### Log: screening crystals that contain zinc by elastic constant C12

I want to find which of 9 crystals that contain zinc has an elastic constant C12 of 42.9 GPa, within 3.0 GPa. I calculate the elastic constant C12 for one candidate at a time with SevenNet-0 in SevenNet 0.13.0. I collected the mean nearest-neighbour distance of the candidates from earlier calculations:

| candidate | structure | mean nearest-neighbour distance (Å) |
|---|---|---|
| YZnGaO4 | R3m | 2.0103 |
| CaZn5O6 | R3 | 2.0208 |
| MgZn5Te6 | R3 | 2.6897 |
| Rb2ZnSeSO6 | R-3m | 1.9374 |
| Zn2CuO3 | P3m1 | 1.9865 |
| TaMnZnAl9 | P-6m2 | 2.6372 |
| ZnSiO3 | R3c | 1.8329 |
| MgZnCd2O4 | R3m | 2.0522 |
| Zn2InAgSe4 | I-42m | 2.5440 |

Among crystals that contain zinc, a larger mean nearest-neighbour distance has mostly gone with a lower elastic constant C12 in earlier results, so I let that guide the choice. Starting with YZnGaO4, I get an elastic constant C12 of 112.7 GPa. Too high. I moved to Zn2InAgSe4, whose mean nearest-neighbour distance is larger (2.5440 Å), and got 42.1 GPa. That matches 42.9 GPa within tolerance, so I have my crystal.